Question: which of the 12 crystals of space group C2/m reaches a maximum zone-centre phonon frequency without LO shift of 124 cm⁻¹, within 20 cm⁻¹? It is answered by calculating one candidate at a time with PET-OMat-S in UPET. Given data: the mean nearest-neighbour distance of every candidate, taken from earlier calculations.

| candidate | mean nearest-neighbour distance (Å) |
|---|---|
| In2NiCu | 2.63 |
| HfW5N6 | 2.09 |
| SiGe3 | 2.43 |
| Al6In | 2.85 |
| Ta3V2CrC6 | 2.14 |
| Na2Cu2WO6 | 2.02 |
| Pb7TeSe6 | 3.11 |
| HfTa2NbC4 | 2.25 |
| Sc5AlN6 | 2.20 |
| Cd4Te2SeS | 2.87 |
| Sc4Ga3N7 | 2.11 |
| Ag2GePbS4 | 2.67 |

Earlier results for crystals of space group C2/m show that those with a larger mean nearest-neighbour distance mostly have a lower maximum zone-centre phonon frequency without LO shift. This guides the choice of the next candidate.

Candidate one, SiGe3, has a maximum zone-centre phonon frequency without LO shift of 437 cm⁻¹. The result lies above the target, so Cd4Te2SeS, whose mean nearest-neighbour distance is larger at 2.87 Å, is tried. It gives 170 cm⁻¹. Since the value is too high, the search moves to a larger mean nearest-neighbour distance. The choice is Pb7TeSe6 (3.11 Å), which gives 135 cm⁻¹. Pb7TeSe6 meets the target with 135 cm⁻¹, after three runs.